Consider TaSO (Cmmm). Calculations with PET-OMat-S in UPET 0.3.1 are used to find the pressure at which its change in volume per atom equals −4.1 %, to within 0.2 %. We are restricted to the settings 2, 4, 6 and 8 GPa, and no other runs can be performed.

Our first run is made at 6 GPa, and it gives −3.2 %. Because the value is too high and one point fixes no direction, we take a second point at 2 GPa, where we find −1.1 %. A straight line through the last two runs reaches the target at about 7.7 GPa. The nearest available setting is 8 GPa, and it gives −4.2 %. This falls within the tolerance, and with it the search ends after three runs in all.